At which biaxial strain in the (001) plane does the mean nearest-neighbour distance of KNbO3 (cubic perovskite) reach 2.1603 Å, within 0.0008 Å? Calculations with PBEsol in GPAW 26.7.0 answer this. Only the values 0, +0.75, +1.5 and +2.25 % can be sampled in the calculations.

The starting point is 0 %. It gives 2.1546 Å. The value is too low at this point. We moved to +1.5 %, since stretching a crystal usually moves its atoms apart. The new value is 2.1651 Å. The last two runs, joined by a straight line, point to about +0.81 %. At +0.75 %, the nearest available setting, the result is 2.1598 Å. The value is within the tolerance. No further runs are needed. The search took three runs.